**On locating a prescribed minimum direct gap among crystals of space group R3m**

The following question is considered: which of 12 crystals of space group R3m has a minimum direct gap of 5.0 eV, within 0.2 eV? The minimum direct gap is obtained with MS2 in GPAW 26.7.0, one candidate after another.

The mean nearest-neighbour distance of each candidate is known from earlier calculations and is listed in the table below.

| candidate | mean nearest-neighbour distance (Å) |
|---|---|
| GaInP2 | 2.42 |
| KClO3 | 1.78 |
| ZnCdSeS | 2.41 |
| BeCdSeS | 2.24 |
| NaCNO | 1.50 |
| Al2AsP | 2.39 |
| GaAlP2 | 2.37 |
| MgCdSeS | 2.50 |
| Zn2TeSe | 2.49 |
| Cd2TeSe | 2.69 |
| B2PN | 1.69 |
| RbClO3 | 1.82 |

Earlier results for crystals of space group R3m show that those with a larger mean nearest-neighbour distance mostly have a smaller minimum direct gap. This is used to guide the choice of candidates. The search begins with Zn2TeSe, and its minimum direct gap is found to be 0.9 eV. This result is too low, so a crystal with a smaller mean nearest-neighbour distance is taken next: B2PN, with a mean nearest-neighbour distance of 1.69 Å. It gives 2.0 eV. Since the value falls short of the target, a candidate with a smaller mean nearest-neighbour distance is chosen, namely NaCNO (1.50 Å). The calculation yields 5.0 eV. Since this value lies within the tolerance, the crystal is identified as the one that was sought, three runs having been made in all.